**Selecting one of the crystals of space group Pm that contain nitrogen by its band gap**

To find a band gap of 0.635 eV, within 0.100 eV, among 10 crystals of space group Pm that contain nitrogen, I ran optB88-vdW calculations in SIESTA for one candidate after another.

The table below gives the volume per atom of the candidates, taken from earlier calculations.

\begin{tabular}{lr}
\hline
candidate & volume per atom (Å³) \\
\hline
Si3Ge3N8 & 11.800 \\
Ge3Sn3N8 & 15.006 \\
YGaIn2N4 & 15.641 \\
Zr2HfMoC2N2 & 12.471 \\
Hf3Ge3N8 & 14.954 \\
GeSn2N4 & 15.518 \\
Si2GeN4 & 11.442 \\
Al2GaInN4 & 12.264 \\
Hf2GeN4 & 15.483 \\
Si3Pb3N8 & 14.207 \\
\hline
\end{tabular}

For crystals of space group Pm that contain nitrogen, previous results indicate that the volume per atom and the band gap tend to move in opposite directions: where the volume per atom is larger, the band gap is mostly smaller. This informs the order of candidates.

1. The first candidate is Si3Ge3N8, with a calculated band gap of 2.953 eV.
2. Since the result is above the target, I chose a crystal with a larger volume per atom, namely Hf3Ge3N8 (14.954 Å³), which gave 1.438 eV.
3. The value is too high. Moving to a larger volume per atom, the next candidate was YGaIn2N4, with 15.641 Å³, and it gave 0.607 eV.

This crystal is accordingly the one that was being looked for, and no further candidates need to be examined.